Finding the biaxial strain in the (110) plane at which BaTe (rock salt) reaches a target phonon-limited electron mobility at 300 K

Finding the biaxial strain in the (110) plane at which the phonon-limited electron mobility at 300 K of BaTe (rock salt) is 56.50 cm²/(V s), within 0.50 cm²/(V s), took several PBEsol calculations in Quantum ESPRESSO, which I describe below. For the mobility, the bands were fitted to HSE06 in VASP, and the electron–phonon couplings come from a GGA in Quantum ESPRESSO. Runs are possible only at -2, -1, 0, +1 and +2 %, so that is the set of settings to choose from.

The first run, at −2 %, gave 61.78 cm²/(V s).

With the first run at the very end of the range and its value too high, there was just one direction left to go. −1 % came next and gave 59.24 cm²/(V s).

A straight line through the last two runs reaches the target at about +0.1 %, and the nearest setting available is 0 %, which gave 56.26 cm²/(V s).

Since this lies within the tolerance, the search was complete after three runs.